This search looks for a crystal among 14 films with (11-20) faces whose electron affinity comes to 3.79 eV, to within 0.10 eV. Each is calculated in turn with PBE+D4 in VASP. These calculations start from structures relaxed with PBE. Earlier calculations supply band gap for all candidates, listed below.

```
candidate           crystal structure                    film  band gap (eV)
In2TeC(11-20)                     R3m                   8.0 Å          0.641
Al2CuAgO4(11-20)                P-6m2                   5.8 Å          1.114
AlAgTe2(11-20)                   R-3m                   8.2 Å          2.136
K2BrCl(11-20)                    R-3m                   9.2 Å          3.995
Cd2SeS(11-20)                    R-3m                   7.9 Å          0.268
Zn3Se2S(11-20)                   P3m1                   4.0 Å          2.540
Zn2CdHgS4(11-20)                 P3m1                  10.0 Å          1.487
GaInSbAs(11-20)                  P3m1                   8.7 Å          0.959
Al2Ga2InSb5(11-20)                R3m                   8.9 Å          0.750
Sr2AgAuBi2(11-20)               P-6m2                   9.8 Å          0.256
CdS(11-20)                   wurtzite                   8.4 Å          1.847
CsMgCl3(11-20)               P6_3/mmc                  14.9 Å          4.693
In2SbP(11-20)                       –  9 Å, Sb at the surface          0.851
CsRbI2(11-20)                    R-3m                  13.5 Å          3.358
```

Earlier results for films with (11-20) faces show that a larger band gap mostly comes with a smaller electron affinity. This guides the choice of candidate.

Starting with Zn3Se2S(11-20), the electron affinity comes out as 3.38 eV. This lies below the target. A crystal with a smaller band gap is tried next: CdS(11-20), at 1.847 eV. The result is 4.28 eV. Linear estimate: band gap near 2.224 eV. AlAgTe2(11-20), at 2.136 eV, is nearest among those left and gives 3.40 eV. After three runs, the search stops here. The trend in the results and the search rule place the wanted band gap between 1.847 eV and 2.136 eV, and no untried crystal has a value there. The nearest was AlAgTe2(11-20)'s, at 3.40 eV.